# Tuning the lattice parameter c of Si3Ge (P-4m2) by pressure

This search aimed to find the pressure that brings the lattice parameter c of Si3Ge (P-4m2) to 5.40 Å, within 0.01 Å. All runs used LDA in VASP. Only the settings 0, 1.5, 3 and 6 GPa were available for the runs.

Starting at 0 GPa, we obtained 5.46 Å. Because pressure usually shortens the lattice parameters and the last result was too high, the next setting followed directly: 3 GPa. Its run gave 5.40 Å. This was within the tolerance, so the search ended after two runs.